This section records a search for the share of As replaced by Sb that brings the maximum zone-centre vibration frequency of In3As2P (Pmm2) to 302.3 cm⁻¹, with a tolerance of 0.4 cm⁻¹. All runs use SevenNet-l3i5 in SevenNet. Calculations are available only at the following settings: 25, 50, 75 and 100 %.

The search begins at 25 %, which gives 305.0 cm⁻¹.

The first run was made at a setting at one end of the range, and its value was too high, so only settings on one side remain. The next run therefore uses 50 %, which gives 302.3 cm⁻¹.

The result agrees with the target of 302.3 cm⁻¹ within the tolerance, so the search stops here.